**Exercise: finding a target formation energy among crystals that contain tantalum**

Which of 10 crystals that contain tantalum has a formation energy of -0.3038 eV/atom, to within 0.0400 eV/atom? The formation energy is calculated for one candidate at a time, with r2SCAN in VASP.

From previous calculations we already know the mean nearest-neighbour distance of each candidate. These values are collected in the following table.

```
candidate	structure	mean nearest-neighbour distance (Å)
LiTaS3	R3c	2.363
NaLiTa2Se6	Amm2	2.468
ZrTaSiGe	Pmm2	2.662
Ta6WSi7	C2/m	2.502
RbTa2O5	Cmmm	2.109
Ta6GaPt	Pm-3	2.649
TaNbMo6	P4/mmm	2.759
HfTa2NbC4	R3m	2.244
TaMoSiC	R3m	2.275
Zr3TaSi8	C222	2.609
```

Previous work on crystals that contain tantalum shows that a larger mean nearest-neighbour distance mostly comes with a higher formation energy, which gives us a sensible order in which to try the candidates.

The search begins with NaLiTa2Se6, for which the result is -0.8476 eV/atom.

To bring the value up, we pick a crystal with a larger mean nearest-neighbour distance: Ta6GaPt, at 2.649 Å. This gives -0.2947 eV/atom.

This is the crystal we were looking for, so the search stops here.